# Which number of layers gives WSeS (P-3m1) the right minimum direct gap

We want to find the number of layers at which WSeS (P-3m1) has a minimum direct gap of 1.174 eV, give or take 0.002 eV. To get there, we run optB88-vdW in CP2K. All structures had already been relaxed with PBE+D3(BJ) before these calculations. Keep in mind that the choices are 1, 2, 3 and 5 layers. We can't do a run at any other setting.

The first run, at 2 layers, gives 1.177 eV.

The value is above the target, but one run doesn't tell us which way to move. At 3 layers we get 1.173 eV.

That's within the tolerance of the target, so we can stop here.